### Adjusting strain along [0001] under uniaxial stress to reach a chosen Fermi velocity for LaCu2 (P6/mmm)

This search looks for the strain along [0001] under uniaxial stress giving LaCu2 (P6/mmm) a Fermi velocity of 5.68 ×10⁵ m/s, with a tolerance of 0.01 ×10⁵ m/s. Each run is an r2SCAN calculation in the unnamed plane-wave code. Runs can only be done at 0, +0.8, +1.6 and +2.4 %. Nothing in between is available.

We begin at 0 %, which gives 5.70 ×10⁵ m/s. Value too high on the first run, at the limit of the range. With only one side left to try, +0.8 % is the obvious next step. It returns 5.68 ×10⁵ m/s. Inside the tolerance, so no further runs are needed. Two runs in all.